# Adjustment of share of O replaced by N to meet a lattice parameter c specification for ZnSnO2 (Pm)

This memo reports a search for the share of O replaced by N at which ZnSnO2 (Pm) has a lattice parameter c of 5.02 Å, to within 0.01 Å. All runs use PBE in VASP. Only the following settings can be checked: 0, 6.25, 12.5 and 25 %.

At 0 %, the starting point, the result is 5.25 Å.

Run one was made at the end of the range and returned too high a value. That leaves settings on one side only. 12.5 % comes next and gives 5.12 Å.

Drawing a straight line through the last two results puts the target near 22.1 %. At 25 %, the nearest setting available, the result is 5.02 Å.

Since this is within tolerance, the search ends after three runs.